**Finding the biaxial strain in the (0001) plane that gives MgZn3O4 (P3m1) a chosen strain normal to the plane**

Using rigid-ion Morse in LAMMPS, we search for the biaxial strain in the (0001) plane at which the strain normal to the plane of MgZn3O4 (P3m1) equals 1.36 %, give or take 0.30 %. Since calculations could be done at -2, -1, +1 and +2 % only, the question must be answered among these values.

A first calculation at +1 % yields -1.51 %. -1 % is the next choice: the value is too low, and a crystal that is stretched in a plane usually gets thinner across it. It yields 1.35 %. Since this is within the tolerance of the target value, the search is complete after two runs.